# Finding a target minimum direct gap among crystals that contain magnesium

Among 15 crystals that contain magnesium, I searched for one with a minimum direct gap within 0.20 eV of 0.92 eV, calculating the candidates one at a time with LAK in VASP. All calculations start from structures that I relaxed earlier with PBE. Below, each candidate is listed with its known mean atomic mass.

| candidate | structure | mean atomic mass (u) |
|---|---|---|
| MgPbO2 | P4/nmm | 65.9 |
| Mg3CdS4 | Pm-3m | 39.2 |
| MgSnP2 | Ima2 | 51.2 |
| MgZnO2 | R3m | 30.4 |
| MgI2O6 | P2_1 | 41.6 |
| Mg2HfGeO6 | R3 | 39.6 |
| MgZnO2 | Pm | 30.4 |
| MgPbSeS | P4/mmm | 85.6 |
| MgMoH2O5 | P-1 | 22.5 |
| Mg3Cd3Se5S | P3m1 | 69.8 |
| Mg2Zn5CdS8 | R3m | 46.5 |
| MgPb3Se4 | R-3m | 120.2 |
| MgSn2O3 | P2_1/m | 51.6 |
| Li2MgI4 | P-42m | 78.0 |
| Mg2HfSiO6 | R3 | 35.1 |

For crystals that contain magnesium, earlier results indicate that a higher mean atomic mass mostly goes with a smaller value of minimum direct gap, and I chose the candidates with this in mind.

1. My first calculation was for Mg3Cd3Se5S. The result is 1.92 eV.
2. That is too high, so I turned next to a crystal with a higher mean atomic mass: MgPbSeS, whose mean atomic mass is 85.6 u. It gives 0.88 eV.

So this is the crystal that the search was meant to find, reached after two runs.